**Tuning the maximum zone-centre phonon frequency without LO shift of GaIn2As3 (Imm2) by biaxial strain in the (001) plane**

At which biaxial strain in the (001) plane does the maximum zone-centre phonon frequency without LO shift of GaIn2As3 (Imm2) reach 244 cm⁻¹, within 1 cm⁻¹? Calculations with PBE in GPAW answer this. Values are available at -1, 0, +1 and +2 %. Other settings have no entries.

At 0 %, the first run gives 239 cm⁻¹. This is below the target, and the direction is not yet known. The next run is at +1 % and gives 234 cm⁻¹. The last two runs give a linear estimate of about -1.0 %. The next run is at -1 %, the nearest available setting. It gives 244 cm⁻¹. This matches the target of 244 cm⁻¹ within the tolerance. The search stops after three runs.